Which of 10 films that contain nitrogen reaches an ionisation energy of 6.6 eV within 0.1 eV? We answer this by calculating each candidate in turn with PBE in CP2K. Each candidate already has a calculated mean nearest-neighbour distance, shown in the table.

\begin{tabular}{lrrr}
\hline
candidate & crystal structure & film & mean nearest-neighbour distance (Å) \\
\hline
Si2Ge2PN3O2(100) & – & 10 Å, P at the surface & 1.744 \\
AlGa2AsPN(010) & – & 7 Å, As at the surface & 2.062 \\
Sc2GaN3(010) & Immm & 6.7 Å & 2.190 \\
ScN(001) & rock salt & 6.7 Å & 2.201 \\
BN(11-20) & wurtzite & 7.7 Å & 1.502 \\
AlBPN(11-20) & P3m1 & 7.9 Å & 1.718 \\
GaN(10-10) & wurtzite & 11.2 Å & 1.918 \\
InN(10-10) & wurtzite & 9.2 Å & 2.130 \\
AlN(110) & – & 11 Å, Al at the surface & 1.859 \\
ScAlIn2N4(010) & – & 9 Å, Al at the surface & 2.183 \\
\hline
\end{tabular}

The choice follows a trend in earlier results for films that contain nitrogen: a larger mean nearest-neighbour distance usually comes with a lower ionisation energy.

The search starts with InN(10-10) and yields 5.2 eV. Since the value lies below the target, we choose a smaller mean nearest-neighbour distance and calculate Si2Ge2PN3O2(100) (1.744 Å), which gives 5.6 eV. The result falls short of the target. We therefore pick BN(11-20), whose mean nearest-neighbour distance is smaller at 1.502 Å, and obtain 6.6 eV. This crystal meets 6.6 eV, and the search concludes.